## Finding the pressure at which Mg3ZnO4 (Pm-3m) reaches a target volume per atom

Target: a volume per atom of 9.21 Å³ ± 0.05 Å³ for Mg3ZnO4 (Pm-3m). Runs with SevenNet-0 in SevenNet 0.13.0 vary the pressure until the target is met. Runs are possible only at 0, 5, 10, 15 and 20 GPa.

The first try uses 0 GPa and yields 9.79 Å³. The value so far is too high. Since pressure lowers the volume per atom, the next run uses 5 GPa. It gives 9.48 Å³. The last two runs, joined by a straight line, point to about 9.4 GPa. The next run, at 10 GPa, the nearest available setting, gives 9.22 Å³. That is within the tolerance. The search ends after three runs.